We ask at which biaxial strain in the (001) plane the maximum atomic spin moment of FeSe (Cmme) reaches 2.83 μB, within 0.01 μB, and answer this with calculations using r2SCAN+rVV10 in VASP. Before these calculations, the crystal structures had been relaxed with rVV10. Only the settings -1.5, -0.75, 0, +0.75 and +1.5 % enter the calculations, so the answer must come from among them.

The first run, at 0 %, gives 2.89 μB.

We need a second point to find the direction, as the result is too high. At +0.75 %, the calculation yields 2.91 μB.

A linear estimate places the target at about −2.25 %. Taking the nearest available setting, −1.5 %, we obtain 2.83 μB.

The value now falls within the tolerance, which ends the search after three runs.